### Dependence of the bulk modulus of ZnO (wurtzite) on pressure

At which pressure does ZnO (wurtzite) attain a bulk modulus of 142.61 GPa, to within 3.00 GPa? This was determined from PET-OMAD-S calculations performed with UPET 0.3.1. Calculations are available only at the following settings: 0, 4, 8 and 12 GPa.

The search started at 4 GPa with a result of 160.01 GPa. This lies above the target. A second run at 12 GPa, needed to determine the direction of change, yields 195.37 GPa. A straight line through the last two runs reaches the target at about 0.1 GPa. The nearest available setting, 0 GPa, gives 142.60 GPa. This agrees with the target of 142.61 GPa within the tolerance, and the search ends after three runs.

For reference, all calculations are collected below in the sequence in which they were carried out.

\begin{tabular}{lr}
\hline
pressure (GPa) & bulk modulus (GPa) \\
\hline
4 & 160.01 \\
12 & 195.37 \\
0 & 142.60 \\
\hline
\end{tabular}